Goal: a minimum direct gap of 3.87 eV ± 0.10 eV among 12 crystals of four elements. Candidates are calculated one by one (optB88-vdW, SIESTA). From earlier calculations, the candidates have the following volumes per atom.

```
candidate   structure  volume per atom (Å³)
Ga3InAsP3          Cm                23.337
Li2ZnSnSe4        I-4                25.352
Cd4TeSe2S        Pmm2                30.198
Sr2NbInO6       Fm-3m                14.034
AlInSbP          Pmm2                28.349
Ca4BiPO          I4mm                24.378
CaZnBiF        P4/nmm                20.958
Ba2SiGeN4         I-4                15.581
Sr2ZrHfO6        C2/m                14.012
LiLu4GaS8       F-43m                23.067
KInP2S7            C2                24.678
ZrHfSeS3         P3m1                23.123
```

Earlier results for crystals of four elements show that those with a larger volume per atom mostly have a smaller minimum direct gap. This guides the choice.

Sr2NbInO6 comes first and yields 3.57 eV. The result is too low. Sr2ZrHfO6, with the smaller volume per atom of 14.012 Å³, follows and gives 3.83 eV. This crystal is therefore the answer, found after two runs.